The search covers 15 films that contain carbon. Minimum direct gap is calculated successively with r2SCAN in VASP until a value within 0.200 eV of 4.255 eV is found. For each candidate, the mean nearest-neighbour distance from earlier calculations is listed below.

\begin{tabular}{lrrr}
\hline
candidate & crystal structure & film & mean nearest-neighbour distance (Å) \\
\hline
Li2CN2(100) & I4/mmm & 3.7 Å & 1.53 \\
TaC(110) & zinc blende & 6.8 Å & 2.03 \\
HfSiC2(11-20) & R3m & 6.6 Å & 1.91 \\
KCSN(010) & Pbcm & 13.1 Å & 1.71 \\
SiGe2C(11-20) & P3m1 & 7.1 Å & 2.05 \\
Rb2PdC2(11-20) & P-3m1 & 5.3 Å & 2.07 \\
Al4CO4(110) & Cmc2\_1 & 9.6 Å & 1.76 \\
KSeCN(010) & Pbcm & 13.4 Å & 1.76 \\
TaSiC2(11-20) & R3m & 6.4 Å & 1.88 \\
CaC2(010) & C2/c & 6.1 Å & 1.66 \\
Ge5C(11-20) & P3m1 & 3.8 Å & 2.15 \\
Si2Ge2SnC(11-20) & P3m1 & 7.6 Å & 2.16 \\
Rb2PtC2(11-20) & P-3m1 & 5.5 Å & 2.07 \\
TiSi3C4(11-20) & P3m1 & 7.8 Å & 1.85 \\
Si2GeC(110) & I-42d & 3.5 Å & 1.92 \\
\hline
\end{tabular}

For films that contain carbon, earlier results indicate that the minimum direct gap is mostly smaller where the mean nearest-neighbour distance is larger. Candidates are selected accordingly.

HfSiC2(11-20) is calculated first. Result: 1.111 eV. The result falls short of the target. The next choice, Li2CN2(100), has a smaller mean nearest-neighbour distance of 1.53 Å and gives 4.071 eV. The crystal sought has been found, after two runs.